Task: find the biaxial strain in the (110) plane at which the volume per atom of LuRu3C (Pm-3m) reaches 14.404 Å³, within 0.030 Å³. Each trial is a SevenNet-0 calculation in SevenNet. You may choose from -2.4, -1.2, 0, +1.2 and +2.4 %, and no other settings are possible.

The search begins at 0 %, which gives 14.120 Å³.

So far the result is too low, and it is known that stretching a crystal usually gives it more volume. The search therefore continues with +1.2 % and obtains 14.253 Å³.

From a linear estimate based on the last two runs, the target lies near +2.6 %. The closest setting we can use is +2.4 %, giving 14.404 Å³.

That is close enough to 14.404 Å³ to lie within the tolerance, so the search stops after three runs.